Selecting among crystals that contain silver by their elastic constant C12

Which of 14 crystals that contain silver has an elastic constant C12 of 76.5 GPa, within 3.0 GPa? The elastic constant C12 was calculated for one candidate at a time with PBEsol in GPAW.

The formation energy of each candidate is known from earlier calculations and is listed in the table below.

```
candidate,structure,formation energy (eV/atom)
BaAgBi,P6_3/mmc,-0.670
AlCu2Ag,Heusler,-0.096
Li2CdAg,F-43m,-0.233
YZnAgP2,P3m1,-0.723
ScAgS2,R-3m,-1.219
Li2AgGe,Heusler,-0.234
AgBr,rock salt,-0.377
LiAg2Ge,Heusler,-0.181
Mg3Ag2Se4,P-43m,-0.763
Ag3Au,P4/mmm,-0.031
AgI,rock salt,-0.300
AlCuAg,P3m1,-0.035
AgInTe2,I-42d,-0.225
InAg2Au,P-3m1,0.012
```

Within crystals that contain silver, the formation energy and the elastic constant C12 have mostly risen together in earlier results, those with a higher formation energy having a higher elastic constant C12. The next candidate is chosen accordingly.

For AgInTe2, the first candidate, the calculated elastic constant C12 is 39.4 GPa.

To raise the result, a candidate with a higher formation energy is needed. InAg2Au, at 0.012 eV/atom, gives 91.8 GPa.

Linear estimate from the last two results: a formation energy of about -0.057 eV/atom. The closest remaining candidate is AlCuAg, at -0.035 eV/atom. It gives 99.4 GPa.

The result for AlCuAg does not follow the expected trend and moves away from the target. The formation energy is therefore only a partial guide, and further candidates are considered. The next candidate is LiAg2Ge, selected for its lower formation energy of -0.181 eV/atom, since the previous value was too high. Its result is 76.6 GPa.

The result falls within the tolerance, so this crystal is the one that was looked for, and the search ends after four runs.